The aim is to find the thickness of a film with (100) faces at which the electron affinity of Al2O3 (C2/m) reaches 2.17 eV, within 0.01 eV. This is determined by a series of HSE06@PBE calculations in GPAW. The calculations were performed on structures that had been relaxed with r2SCAN beforehand. Calculations are available only at the following settings: 5.7, 11.5, 17.2 and 22.9 Å.

The initial setting is 11.5 Å. This gives 1.97 eV. The result lies below the target. To establish which way to proceed, the calculation is repeated at 22.9 Å, with the result 1.89 eV. The direction of the last step was wrong. On the other side, at 5.7 Å, the calculation gives 2.16 eV. The result lies within the tolerance, so the search is concluded.